Question: at which biaxial strain in the (001) plane does the in-plane stress of NiCu4 (C2/m) reach −3.535 GPa, within 0.600 GPa? Calculations with EAM in LAMMPS 22 Jul 2025 are used to find out. Runs can be done only at -3, -1.5, +1.5 and +3 %.

Beginning with −3 %, the value comes out at −7.129 GPa. Current value too low. As more stretching needs more tensile stress, −1.5 % is the setting to try now. It gives −3.263 GPa. Close enough to −3.535 GPa. Stopped after two runs. An interpolated estimate for exactly −3.535 GPa is about −1.61 %.